We searched among 11 crystals of space group P-43m for one with a formation energy of -0.28 eV/atom, within 0.02 eV/atom, calculating the formation energy with r2SCAN+D3(BJ) in VASP 6.6.1 for one candidate at a time. As a guide to the search, the table below lists the mean atomic mass of each candidate, which is already known.

| candidate | mean atomic mass (u) |
|---|---|
| Al4PN3 | 22.62 |
| In4Sb3P | 106.94 |
| BeCu3Te4 | 88.76 |
| Al4As3P | 45.46 |
| Al4Sb3As | 68.52 |
| BeCu3S4 | 40.99 |
| LiAuSb | 108.56 |
| Al4Sb3P | 63.02 |
| Ga4Sb3P | 84.39 |
| KSrIn3P4 | 66.12 |
| NaSrIn3P4 | 64.33 |

For crystals of space group P-43m, a higher mean atomic mass has mostly been found alongside a higher formation energy in earlier results, which informed the order in which candidates were examined.

The initial calculation, for In4Sb3P, gives -0.21 eV/atom. As the value lies above the target, the search continued with BeCu3Te4, which has a lower mean atomic mass of 88.76 u and gives -0.11 eV/atom. Unexpectedly in light of the rule of thumb, BeCu3Te4 brings the value further from the target, implying that more than the mean atomic mass is involved. We then continued the search. As the value lies above the target, the search continued with Al4Sb3As, which has a lower mean atomic mass of 68.52 u and gives -0.29 eV/atom. The crystal thus meets the target of -0.28 eV/atom within the tolerance and is the one the search was aimed at.